A screen of gallium-doped crystals by substitution energy

The question here is which of 13 gallium-doped crystals reaches a substitution energy of 4.89 eV, within 0.10 eV. Candidates are calculated one after the other with MACE-MPA-0, using MACE.

The table below lists the change in volume per atom of each candidate, taken from earlier calculations.

```
candidate	crystal structure	defect	change in volume (%)
ZnSiO3	R32	Ga-doped, cell of 40 atoms	1.74
Co3RhSi4	R3	Ga-doped, cell of 32 atoms	0.73
Ti8Si7Ge	Pmmm	Ga-doped, cell of 32 atoms	0.00
La3GdPt4Bi4	P-43m	Ga-doped, cell of 24 atoms	1.26
AlPt3	Cu3Au type	Ga-doped, cell of 32 atoms	0.20
Si3GeO8	Immm	Ga-doped, cell of 36 atoms	1.65
HfSiGe2O8	Pmmm	Ga-doped, cell of 36 atoms	0.82
Si3Ge5Sn2	R3m	Ga-doped, cell of 30 atoms	0.49
SiGe	P2_1	Ga-doped, cell of 32 atoms	0.56
SiO2	P3_221	Ga-doped, cell of 27 atoms	5.38
TiMoSi	Ima2	Ga-doped, cell of 24 atoms	0.78
HfSiO4	Cmmm	Ga-doped, cell of 24 atoms	3.70
Si2Ge3Sn	Cm	Ga-doped, cell of 24 atoms	-1.91
```

Within gallium-doped crystals, previous results show a link between the two properties: a larger change in volume per atom mostly means a higher substitution energy. The next candidate is chosen with this in mind. The search begins with Ga-doped La3GdPt4Bi4, which gives 1.95 eV. The last result is too low, so a crystal with a larger change in volume per atom is next: Ga-doped SiO2, whose change in volume per atom is 5.38 %. It gives 4.85 eV. It matches the target of 4.89 eV, so the search ends here.